The effective electron mass across crystals of three elements and the search for a chosen value

The aim is to identify, among 10 crystals of three elements, one with an effective electron mass of 0.173 mₑ within 0.040 mₑ, and to this end the candidates are calculated one at a time with LDA in VASP. The crystal structures used in these calculations had previously been relaxed with PBEsol. The table below gives the minimum direct gap of the candidates, taken from earlier calculations.

```
candidate            minimum direct gap (eV)
ScInN2 (P4/mmm)                         0.94
Al3GaO6 (Cm)                            4.10
Si3Ge3N8 (R3)                           2.99
Si2CO6 (C2)                             6.25
SiGe3O8 (C2/m)                          2.27
ZrHfO4 (Pnc2)                           4.38
Cd5Te4Se (I-4)                          0.50
Zn2Ga2O5 (P6_3/mmc)                     1.15
LaOF (R-3m)                             4.17
ZrHf3O8 (I-42m)                         4.29
```

Earlier results for crystals of three elements show that those with a larger minimum direct gap mostly have a larger effective electron mass, and this trend guides the choice of candidates. The search opens with Al3GaO6, for which the effective electron mass comes to 0.357 mₑ. The result lies above the target, so the next candidate should have a smaller minimum direct gap. This is Si3Ge3N8, whose minimum direct gap is 2.99 eV, and it yields 0.370 mₑ. The outcome for Si3Ge3N8 goes against the rule of thumb, since it lies further from the target, and so the minimum direct gap cannot be all that matters. The search carries on. Because the value exceeds the target, SiGe3O8 is tried next, since its minimum direct gap of 2.27 eV is smaller. It returns 0.298 mₑ. Drawing a straight line through the two most recent results places the target near a minimum direct gap of 1.02 eV, so ScInN2, the closest of those left at 0.94 eV, is calculated next and yields 0.121 mₑ. A straight line through the last two results puts the target at a minimum direct gap of about 1.33 eV. Among the remaining candidates, Zn2Ga2O5 comes nearest, with 1.15 eV, and it gives 0.196 mₑ. The search therefore ends with this crystal, which matches the target of 0.173 mₑ after five runs.